### Lattice parameter a of NiSi2 (fluorite) as a function of pressure

At which pressure does NiSi2 (fluorite) reach a lattice parameter a of 5.36 Å, within 0.01 Å? Runs with PBE in GPAW 26.7.0 answer this. The available settings are 0, 4, 8, 12 and 16 GPa, and no others can be run.

The first calculation, at 4 GPa, returns 5.40 Å.

Current result: too high. Because pressure usually shortens the lattice parameters, 8 GPa is the setting to try next. The run gives 5.36 Å. This result is close enough to 5.36 Å, and the search ends.